Crystals that contain gold screened for maximum zone-centre phonon frequency without LO shift

This section searches 15 crystals that contain gold for a maximum zone-centre phonon frequency without LO shift of 693 cm⁻¹, within 10 cm⁻¹. Calculations are done individually with MACE, using MACE-MPA-0.

Candidates and their known mean atomic masses:

```json
[
  {"candidate": "TiAu", "structure": "CsCl type", "mean atomic mass (u)": 122},
  {"candidate": "CuAu3Sn4", "structure": "P-3m1", "mean atomic mass (u)": 141},
  {"candidate": "Ag3AuSn4", "structure": "C2/m", "mean atomic mass (u)": 124},
  {"candidate": "V6AuSi", "structure": "Pm-3", "mean atomic mass (u)": 66},
  {"candidate": "Zr2AuAsO6", "structure": "P4/mmm", "mean atomic mass (u)": 55},
  {"candidate": "AlAuTeSe", "structure": "P4/nmm", "mean atomic mass (u)": 108},
  {"candidate": "ScAuSn", "structure": "P6_3/mmc", "mean atomic mass (u)": 120},
  {"candidate": "MgInAu2Sn", "structure": "P-6m2", "mean atomic mass (u)": 130},
  {"candidate": "GdAuSb2", "structure": "P4/nmm", "mean atomic mass (u)": 149},
  {"candidate": "CoAuSi2As2", "structure": "R3m", "mean atomic mass (u)": 77},
  {"candidate": "GaAuS2", "structure": "R-3m", "mean atomic mass (u)": 83},
  {"candidate": "Ni2AgAu", "structure": "Pmm2", "mean atomic mass (u)": 106},
  {"candidate": "Zr2InCuAu", "structure": "Cmmm", "mean atomic mass (u)": 112},
  {"candidate": "NiAu2Sn", "structure": "F-43m", "mean atomic mass (u)": 143},
  {"candidate": "Au2PdSn3", "structure": "P-3m1", "mean atomic mass (u)": 143}
]
```

Earlier results for crystals that contain gold show that those with a higher mean atomic mass mostly have a lower maximum zone-centre phonon frequency without LO shift. This guides the choice of candidates.

1. Starting with Ag3AuSn4, the result is 155 cm⁻¹.
2. The result falls short of the target. The next candidate has a lower mean atomic mass: V6AuSi (66 u), which gives 296 cm⁻¹.
3. Below target. Next is Zr2AuAsO6, with a lower mean atomic mass (55 u). Result: 698 cm⁻¹.

This is the required crystal. The search is complete after three runs.